**Crystals of three elements screened for a target effective hole mass**

There are 13 crystals of three elements to choose from. We look for one with an effective hole mass of 0.47 mₑ, within 0.02 mₑ. The effective hole mass is calculated with PBEsol+D3 in GPAW 26.7.0, one candidate at a time.

The table below lists the band gap of each candidate from earlier calculations.

```json
[
  {"candidate": "CdZnS2", "structure": "P3m1", "band gap (eV)": 1.4},
  {"candidate": "Ba4SeS3", "structure": "Pm-3m", "band gap (eV)": 1.9},
  {"candidate": "GaB3N4", "structure": "P-43m", "band gap (eV)": 3.6},
  {"candidate": "Ga4SeS3", "structure": "P3m1", "band gap (eV)": 1.2},
  {"candidate": "Ga2PBr", "structure": "R3m", "band gap (eV)": 1.0},
  {"candidate": "AlInAs2", "structure": "P-4m2", "band gap (eV)": 0.8},
  {"candidate": "Al4Sb3As", "structure": "Amm2", "band gap (eV)": 0.5},
  {"candidate": "GaIn3H12", "structure": "R-3m", "band gap (eV)": 0.3},
  {"candidate": "ZnCdTe2", "structure": "P3m1", "band gap (eV)": 0.8},
  {"candidate": "Ga2BP3", "structure": "Cmc2_1", "band gap (eV)": 1.0},
  {"candidate": "GaInS2", "structure": "R3m", "band gap (eV)": 0.9},
  {"candidate": "LiGaS2", "structure": "R3m", "band gap (eV)": 1.1},
  {"candidate": "Ga2SeS", "structure": "P6_3mc", "band gap (eV)": 1.1}
]
```

Earlier data on crystals of three elements help here. In these, the effective hole mass is mostly larger where the band gap is larger. This tells us which candidate to try.

GaIn3H12 is calculated first. Its effective hole mass is 0.36 mₑ. Too low. We move to a larger band gap and choose AlInAs2 (0.8 eV). The result is 0.13 mₑ. AlInAs2 did not behave as the rule of thumb predicts. Its result moved away from the target. The band gap is only a rough guide. We go on. We are below the target. Next is Ba4SeS3, with a larger band gap of 1.9 eV. Its result is 0.47 mₑ. This is the crystal we were looking for. The search stops here.